We want to know at which biaxial strain in the (100) plane the maximum zone-centre phonon frequency without LO shift of SnO2 (rutile) reaches 760 cm⁻¹, within 1 cm⁻¹. We answer this with PET-MAD-S 1.6 calculations in UPET 0.3.1. Runs are available at -0.75, 0, +0.75 and +1.5 % and at no other settings.

At −0.75 %, the starting point, the calculation yields 763 cm⁻¹.

With the first run at a limit of the range and its value too high, the remaining choices all lie on one side. The run at 0 % yields 760 cm⁻¹.

The result is close enough to the target of 760 cm⁻¹, and no further runs are needed.